**Matching a required minimum optical phonon frequency among crystals of space group Pmn2_1**

Which of 8 crystals of space group Pmn2_1 has a minimum optical phonon frequency of 95.30 cm⁻¹, within 4.00 cm⁻¹? The minimum optical phonon frequency is calculated with PET-OMAD-S in UPET for one candidate at a time.

The table below lists the volume per atom of each candidate, taken from calculations made earlier.

```json
[
  {"candidate": "Al2PN", "volume per atom (Å³)": 14.57},
  {"candidate": "Pd2SiGe", "volume per atom (Å³)": 15.16},
  {"candidate": "ScTaB2", "volume per atom (Å³)": 11.80},
  {"candidate": "MgHg2S3", "volume per atom (Å³)": 24.30},
  {"candidate": "In2AsP", "volume per atom (Å³)": 26.77},
  {"candidate": "SiGe2Pb", "volume per atom (Å³)": 25.81},
  {"candidate": "ScVB2", "volume per atom (Å³)": 10.62},
  {"candidate": "HfTiGe2", "volume per atom (Å³)": 16.74}
]
```

Earlier results for crystals of space group Pmn2_1 show that those with a larger volume per atom mostly have a lower minimum optical phonon frequency. This relation guides the choice among the candidates.

The search starts with SiGe2Pb, which gives 34.28 cm⁻¹. The value falls short of the target, so the search moves to a smaller volume per atom, taking HfTiGe2 (16.74 Å³). Its result is 93.81 cm⁻¹. This crystal is therefore the one sought, and the search ends.